**Screening crystals that contain phosphorus for a target bulk modulus**

The aim is to find which of 14 crystals that contain phosphorus has a bulk modulus of 163.0 GPa, within 5.0 GPa. The bulk modulus is calculated with PET-OMAD-S in UPET, one candidate at a time. The table below gives the mean nearest-neighbour distance of each candidate, taken from earlier calculations.

```
candidate           mean nearest-neighbour distance (Å)
Al2BAsP2 (Imm2)                                  2.1263
Ga7As3P4 (Cm)                                    2.3734
NbP (rock salt)                                  2.5158
In4SbAsP2 (Cm)                                   2.5888
Al2B6AsP7 (P3m1)                                 2.0329
Ga6Sb5P (Cm)                                     2.5466
Al3As2P (P3m1)                                   2.4112
InP (NiAs type)                                  2.7500
Ga6SbAs4P (R3)                                   2.4290
SrCaCd4P4 (C2/m)                                 2.6800
Mg6As2PBr3 (R32)                                 2.6546
Na6AsPSe8 (P-4)                                  2.5403
Mg3Sb2As2P2 (Cmm2)                               2.6372
Ag2AsPN4 (I-4)                                   1.8468
```

The search is guided by a trend seen in earlier results for crystals that contain phosphorus, where a larger mean nearest-neighbour distance mostly comes with a lower bulk modulus.

For Na6AsPSe8, the first candidate, the result is 21.1 GPa. Since the last result is too low, Al2B6AsP7 is chosen next for its smaller mean nearest-neighbour distance of 2.0329 Å. The calculation gives 125.5 GPa. Joining the last two results with a straight line points to a mean nearest-neighbour distance of about 1.8506 Å. Among those still untried, Ag2AsPN4 (1.8468 Å) is nearest, and its result is 162.1 GPa. Its result matches the target of 163.0 GPa within the tolerance, so the search stops after three runs with this crystal.